### Exercise: setting the density of Ba2ZrHfTe6 (P-3m1) by changing the pressure

At which pressure does the density of Ba2ZrHfTe6 (P-3m1) reach 6.43 g/cm³, within 0.03 g/cm³? We answer this with PET-OMat-S calculations in UPET 0.3.1. You can only run the calculation at the following settings: 0, 1, 2 and 3 GPa.

Starting at 0 GPa, we obtain 6.21 g/cm³. At this point the result is too low, and pressure raises the density. The search therefore continues with 2 GPa, which yields 6.57 g/cm³. Fitting a straight line through the last two runs gives about 1.2 GPa for the target. The next run is therefore at 1 GPa, the nearest available setting, and gives 6.43 g/cm³. That is close enough to the target of 6.43 g/cm³, and we stop after three runs.